The search is for one of 13 crystals that contain barium with an effective electron mass of 0.320 mₑ, give or take 0.010 mₑ. Each candidate is calculated in turn with PBE in FLEUR. From previous calculations, the candidates have these values of minimum direct gap:

```
candidate          structure  minimum direct gap (eV)
BaTiO3      cubic perovskite                      1.9
BaSrMg4Bi4             P-3m1                      0.4
BaCaTi2O6             P4/mmm                      2.0
Ba2CaMoO6              Fm-3m                      2.2
Ba2ZrPbO6              Fm-3m                      2.1
BaSrMg4Sb4             P-3m1                      1.4
Ba2SrO3                P-3m1                      2.5
CsBa2AsBr2             P-6m2                      1.1
BaSrHf2O6              Fm-3m                      3.7
BaIn2SbP              P6_3mc                      0.4
Ba4Se3S                Pm-3m                      2.1
BaSrH4                P4/mmm                      1.1
Ba3SrO4                Pm-3m                      2.2
```

Earlier results for crystals that contain barium offer a useful guide: those with a larger minimum direct gap mostly have a larger effective electron mass as well.

The first candidate is Ba2ZrPbO6, with an effective electron mass of 0.364 mₑ. The result is above the target, so we turn to a crystal with a smaller minimum direct gap, namely BaTiO3 (1.9 eV), which gives 0.610 mₑ. So BaTiO3 went the wrong way. The rule of thumb does not always hold, and the minimum direct gap is only part of the picture. Being too high, the result points towards a smaller minimum direct gap, so BaIn2SbP is tried next. Its minimum direct gap is 0.4 eV, and it yields 0.319 mₑ. That settles it: this crystal is the one we were after.